We look for the pressure at which TiPbSO2 (Amm2) has a volume per atom of 14.2 Å³. A deviation of up to 0.1 Å³ is accepted. Each run is a revTPSS calculation with VASP. Runs can be done at 0, 4, 8 and 12 GPa and nowhere else. Any answer has to come from one of these settings.

We start at 0 GPa. The result is 15.6 Å³. So far the result is too high. From physics, pressure lowers the volume per atom. The next setting is chosen on the side this points to. 4 GPa gives 15.0 Å³. From a linear estimate, the target lies at about 9.3 GPa. We pick 8 GPa, the nearest available setting, and get 14.6 Å³. A linear estimate from the last two points puts the target near 12.0 GPa. We run 12 GPa, the closest setting. It gives 14.2 Å³. That is within the tolerance of the target. The search ends here.